## Controlling the lattice parameter c of FePdPb4 (I422) with the share of Pb replaced by Sn

We want to find the share of Pb replaced by Sn at which the lattice parameter c of FePdPb4 (I422) reaches 5.73 Å, within 0.01 Å. To answer this, we run PBEsol calculations in the unnamed code. Only the following settings can be computed: 0, 25, 50, 75 and 100 %.

We start with 75 % and obtain 5.62 Å.

The result falls short of the target, and we do not yet know which way to go. So we try 50 %, where the value is 5.67 Å.

If we draw a straight line through the last two results, it meets the target near 20 %. We therefore run at 25 %, the closest available setting, and obtain 5.70 Å.

That step helped, though not enough, so we continue to 0 %. The result there is 5.73 Å.

Since this falls within the tolerance, the search ends after four runs.